**Setting the strain along [100] under uniaxial stress to match a wanted band gap for GeSnO4 (Pmn2_1)**

The question here is at which strain along [100] under uniaxial stress the band gap of GeSnO4 (Pmn2_1) reaches 2.461 eV, within 0.006 eV. We answer it with GLLB-SC calculations in GPAW. Structure relaxation was done in an earlier step, using PBE. The settings available for a run are 0, +0.5, +1 and +1.5 %, and nothing in between.

We start at 0 % and get 2.545 eV. With the first run at the end of the range already too high, every remaining candidate lies on one side. The workflow picks +1 % and obtains 2.459 eV. This is within the tolerance of the target, so the search stops here.